The question is which biaxial strain in the (100) plane brings the volume per atom of Hf2TiRuO8 (P2) to 11.175 Å³, within 0.010 Å³. It is answered with PBEsol in VASP. Values are available at 0, +0.75, +1.5 and +2.25 %. Other settings have no entries.

At +1.5 %, the first run gives 11.245 Å³. The current value is too high. The next setting is +0.75 %, because stretching a crystal usually gives it more volume. The result is 11.179 Å³. The result is within the tolerance, so no further run is needed.